A crystal with a target longitudinal speed of sound among crystals that contain zirconium

A longitudinal speed of sound of 6.127 km/s, within 0.100 km/s, is the target. The 12 candidates are crystals that contain zirconium, and each is calculated individually with SevenNet-l3i5 in SevenNet 0.13.0.

Earlier calculations give the mean nearest-neighbour distance of every candidate. These values are collected in the table below.

```
candidate	structure	mean nearest-neighbour distance (Å)
Ca2ZrTiO6	C2/m	2.067
ZrCuP	P-62m	2.521
ZrHfTiGeO8	I-4	1.882
Zr2V2C3N	R-3m	2.197
Ca4Zr4S7O5	P1	2.225
ZrSi	rock salt	2.709
ZrHfN2	P4/mmm	2.286
Zr10AlSi6Sn	P-31m	2.782
ZrNiP	P-62m	2.468
Ca2ZrTeO6	C2/m	2.167
ZrGeN2	R-3m	2.315
ZrSi	Cmcm	2.615
```

Earlier results for crystals that contain zirconium show that those with a larger mean nearest-neighbour distance mostly have a lower longitudinal speed of sound. This guides the choice of candidates. The first calculation is for Zr10AlSi6Sn. It yields a longitudinal speed of sound of 5.498 km/s. Being below the target, this calls for a candidate with a smaller mean nearest-neighbour distance. ZrCuP, at 2.521 Å, gives 5.408 km/s. The result for ZrCuP runs against the expected trend. Thus the mean nearest-neighbour distance is not the only factor. A result that is too low calls for a smaller mean nearest-neighbour distance. The candidate ZrGeN2 has 2.315 Å. It yields 6.120 km/s. This value is within the tolerance. The search thus ends after three runs with this crystal.